I want to find the pressure at which the minimum direct gap of ZrCl4 (P2/c) reaches 3.33 eV, within 0.04 eV, using LDA calculations in Elk 10.4.9. The crystal structures had been relaxed with r2SCAN+D3(BJ) before these calculations. I can only run the calculations at 0, 1.5, 3 and 6 GPa.

The first run, at 3 GPa, gives 3.12 eV. Below target. One run is not enough to choose a direction, so next is 0 GPa, giving 3.46 eV. The last two runs, joined by a straight line, point to about 1.1 GPa. The closest I can take is 1.5 GPa, which gives 3.26 eV. Neither 0 GPa nor 1.5 GPa gets within tolerance of the target, although 3.33 eV lies between their results and they are adjacent settings. I note 1.5 GPa as the closest, with 3.26 eV. A straight line through both results crosses 3.33 eV at about 1.0 GPa.